This section searches 10 crystals that contain hafnium for a shear modulus of 52.0 GPa, within 4.0 GPa. Each candidate is calculated in turn with PET-OMat-S in UPET.

For each candidate, the volume per atom is already known from previous calculations. The table collects these values.

| candidate | volume per atom (Å³) |
|---|---|
| HfPdSi2 (Pmc2_1) | 16.32 |
| Hf3Nb3CN5 (P3m1) | 11.48 |
| Hf3RuN4 (R-3m) | 11.10 |
| Zr2Hf2NbN5 (I4/mmm) | 11.74 |
| HfFe2 (cubic Laves) | 13.96 |
| Zr4HfN5 (I4/m) | 12.04 |
| HfTi2SnO8 (P2) | 13.02 |
| HfMo2N3 (P-3m1) | 10.68 |
| Hf2CoPd (Heusler) | 17.06 |
| HfMn3Fe3Si4Ge2 (P1) | 12.95 |

Among crystals that contain hafnium, a larger volume per atom mostly goes with a lower shear modulus. The search uses this to pick candidates.

1. Candidate 1 is HfPdSi2, with a shear modulus of 39.6 GPa.
2. Too low a value calls for a smaller volume per atom. The next candidate is HfTi2SnO8, at 13.02 Å³. The result is 44.9 GPa.
3. This result is too low. A crystal with a smaller volume per atom is therefore next. This is Zr4HfN5, with a volume per atom of 12.04 Å³. It gives 130.4 GPa.
4. The straight line through the last two results points to a volume per atom of about 12.94 Å³. The next candidate is HfMn3Fe3Si4Ge2, at 12.95 Å³. Its value is 99.7 GPa.

The search ends without a match. The results so far place the wanted volume per atom between 12.95 Å³ and 13.02 Å³. None of the untried candidates has a volume per atom in that range. The closest result is that of HfTi2SnO8, at 44.9 GPa. The search used four runs in total.